## Target band gap within a set of crystals that contain sodium

The aim is to find which of 9 crystals that contain sodium has a band gap of 0.58 eV, to within 0.10 eV. The band gap is calculated for one candidate at a time with revPBE in FLEUR. The crystal structures were relaxed beforehand with PBE, a different method from the one used for the values here.

For each candidate, the mean atomic mass is available in advance, as follows.

| candidate | mean atomic mass (u) |
|---|---|
| Na8SeS3 (Pm-3m) | 29.92 |
| NaS (P6_3/mmc) | 27.52 |
| NaNbSe2 (P6_3/mmc) | 68.46 |
| NaNbO2 (P6_3/mmc) | 36.97 |
| NaPt2 (cubic Laves) | 137.72 |
| NaAlO2 (R-3m) | 20.49 |
| NaNdS2 (R-3m) | 57.84 |
| NaAu3Se2 (P-3m1) | 128.64 |
| NaNbS2 (P6_3/mmc) | 45.00 |

For crystals that contain sodium, previous results indicate that the band gap is mostly smaller where the mean atomic mass is higher, and the search makes use of this. First to be calculated is NaS, with a band gap of 1.33 eV. With the value above the target, a candidate with a higher mean atomic mass is needed, and NaNbS2 (45.00 u) gives 0.67 eV. That matches the target of 0.58 eV to within tolerance, so this crystal is the one sought, found after two runs.